**Search of crystals that contain zinc for a target transverse speed of sound**

Candidates: 9 crystals that contain zinc. The transverse speed of sound of each is calculated in turn with vdW-DF-C09 in SIESTA 5.4.2 until one reaches 2.64 km/s within 0.05 km/s. For each candidate, volume per atom is already available from earlier calculations:

| candidate | structure | volume per atom (Å³) |
|---|---|---|
| Zn2TeSe | P3m1 | 25.28 |
| KNaZn2F6 | Fm-3m | 13.13 |
| ScZnGe | P-62m | 17.08 |
| ZnCuO2 | P4/mmm | 9.40 |
| ZnNiBi2 | P-3m1 | 21.55 |
| ZnCu3O4 | Pm-3m | 9.30 |
| Zn3CuO4 | Pm-3m | 9.49 |
| ZnO | zinc blende | 11.80 |
| HfZn2 | cubic Laves | 15.75 |

Earlier results for crystals that contain zinc show that a larger volume per atom mostly goes with a lower transverse speed of sound. This guides the choice among crystals that contain zinc.

KNaZn2F6 is calculated first. Its transverse speed of sound is 3.16 km/s. The last value is too high. Moving to a larger volume per atom, the next candidate is HfZn2, with 15.75 Å³. It gives 2.64 km/s. This crystal meets the target of 2.64 km/s within tolerance. The search ends after two runs.